The task is to identify, from 10 crystals that contain scandium, a crystal whose band gap equals 2.10 eV within 0.20 eV. I proceed candidate by candidate, calculating the band gap with G0W0@PBEsol in VASP. I did not relax the structures with the method used for the properties but beforehand, with PBEsol.

To guide the search, I use the mean atomic mass, which is known for all candidates and given below.

```
candidate,structure,mean atomic mass (u)
ScAlCu2O4,P-3m1,32.88
ScInN2,P-4m2,46.95
LaScO3,P3m1,46.37
ScTaO4,Pc,48.32
ScAlN2,R-3m,24.99
NaScO2,R-3m,24.99
ScGaO3,R3c,32.54
ScIn2BN4,P3m1,42.68
ScAl3O6,R3,22.19
ScAlO3,R3c,23.99
```

My choice is guided by earlier results for crystals that contain scandium, in which those with a higher mean atomic mass mostly show a smaller band gap.

1. The first candidate is ScGaO3, with a band gap of 5.65 eV.
2. Since the value exceeds the target, the next candidate should have a higher mean atomic mass. I chose ScInN2 (46.95 u) and obtained 2.13 eV.

With 2.13 eV, ScInN2 lies within the tolerance of the target, and the search ends after two runs.